## Finding a crystal with a set surface energy among films that contain palladium

This search covers 15 films that contain palladium. The target is a surface energy of 0.83 J/m², with a tolerance of 0.05 J/m², and I calculate the candidates singly with PET-OMat-S in UPET. The table below gives the mean nearest-neighbour distance of each candidate, as known from earlier calculations.

```
candidate         crystal structure    film  mean nearest-neighbour distance (Å)
LaPd2Sb2(100)                P4/nmm   4.6 Å                                2.729
CoPdGe(100)                  P4/nmm   5.4 Å                                2.415
CoNiPd(11-20)                  P3m1   5.2 Å                                2.423
CoPd(100)                      C2/m   4.4 Å                                2.471
CuPdSn2(010)                   Pnnm   3.5 Å                                2.629
PdPtSi2(010)                 P2_1/m   7.1 Å                                2.400
InPd2Sb(100)                   Pmma   5.3 Å                                2.713
Zn2AuPd(110)                Heusler   8.8 Å                                2.650
PdP2(001)                      C2/c   9.9 Å                                2.229
LiPd(11-20)                 WC type   6.9 Å                                2.612
PdIr(10-11)                    R-3m   7.1 Å                                2.661
PdPt5Si3(100)                    C2  12.3 Å                                2.441
Pd4Se(001)                  P-42_1c  11.3 Å                                2.470
Ti3CoPd2Ge3(010)               Amm2  11.5 Å                                2.502
PdSn(010)                      Pnma   3.9 Å                                2.698
```

To choose the next candidate, I relied on earlier results for films that contain palladium: in these, a larger mean nearest-neighbour distance mostly comes with a lower surface energy.

The first candidate is LaPd2Sb2(100), with a surface energy of 0.59 J/m². The value is below the target. I therefore chose Zn2AuPd(110), with its smaller mean nearest-neighbour distance of 2.650 Å, and got 0.84 J/m². With this result, I have found the crystal I was looking for, after two runs.